# Locating a required maximum zone-centre phonon frequency without LO shift among crystals of space group Cmmm

The question is which of 13 crystals of space group Cmmm reaches a maximum zone-centre phonon frequency without LO shift of 464.55 cm⁻¹ to within 20.00 cm⁻¹. Candidates are calculated one after another with PET-OMAD-S in UPET 0.3.1.

For each candidate, the volume per atom is already available from previous calculations, as follows.

| candidate | volume per atom (Å³) |
|---|---|
| Mg4TeSeS2 | 20.3 |
| Hf4C3O | 12.1 |
| Al6CuRu5 | 13.1 |
| AlWO4 | 9.9 |
| HfSi | 17.2 |
| NbSbSe4 | 26.2 |
| Ca3CdO4 | 13.3 |
| CsAsCl4 | 34.2 |
| Ti4Al3In | 16.4 |
| Zr4C3O | 12.5 |
| Hf4Si3Ge | 17.5 |
| TiSi | 14.1 |
| VGaS4 | 18.4 |

For crystals of space group Cmmm, previous results show that the maximum zone-centre phonon frequency without LO shift is mostly lower where the volume per atom is larger. The next candidate is chosen with this in mind.

1. The first candidate is AlWO4, and its maximum zone-centre phonon frequency without LO shift comes out at 866.99 cm⁻¹.
2. The result exceeds the target. The next candidate therefore has a larger volume per atom: Mg4TeSeS2 (20.3 Å³), which gives 355.25 cm⁻¹.
3. A straight line through the last two results puts the target at a volume per atom of about 18.1 Å³. Of the remaining candidates, VGaS4 (18.4 Å³) comes nearest, and it gives 393.37 cm⁻¹.
4. Linear estimate from the last two results: a volume per atom of about 14.9 Å³. The closest candidate left is TiSi, at 14.1 Å³, which gives 367.37 cm⁻¹.
5. The result for TiSi moved away from the target, contrary to the working rule, so the volume per atom is not all that counts. The search continues. Since the value lies below the target, Hf4C3O is chosen for its smaller volume per atom of 12.1 Å³. Its result is 666.04 cm⁻¹.
6. Joining the two latest results by a straight line places the target near a volume per atom of 13.4 Å³. Ca3CdO4, with 13.3 Å³, is the nearest remaining candidate and yields 456.68 cm⁻¹.

That identifies the crystal in question, and the search stops here.